**Searching crystals of space group Cm for a wanted volume per atom**

Which of 12 crystals of space group Cm has a volume per atom of 24.95 Å³, within 0.70 Å³? We calculate the volume per atom for one candidate at a time, with PBE+D3 in SIESTA 5.4.2. Each candidate's mean atomic mass is already available:

```
candidate     mean atomic mass (u)
Zn3Cd5Te8                   111.19
GaIn2Sb3                    110.77
Zn3PbTe2Se2                 102.06
AlGa5As6                     68.76
Al2GaInSbAs5                 73.49
Ga2In2Se3S                   79.76
GeSnSb4Te8                  121.37
Sn4Se3S5                     72.67
BiSbTe2Se                   132.98
Al5SbAs4                     55.64
Zn2CdO3                      48.53
Mg2ZnCd3O6                   45.60
```

For crystals of space group Cm, earlier results suggest that the volume per atom is mostly larger when the mean atomic mass is higher. We let this guide the search.

We start with Zn2CdO3. Its volume per atom comes out as 13.58 Å³. Since the value is too low, the next candidate has a higher mean atomic mass: Zn3PbTe2Se2 with 102.06 u, giving 29.13 Å³. Fitting a straight line to the last two points suggests a mean atomic mass of about 87.67 u. The candidate closest to that is Ga2In2Se3S (79.76 u): 27.26 Å³. A linear estimate from the last two results points to a mean atomic mass near 52.21 u. The closest remaining candidate is Al5SbAs4, at 55.64 u, which gives 24.61 Å³. So this is the crystal we wanted, found after four runs.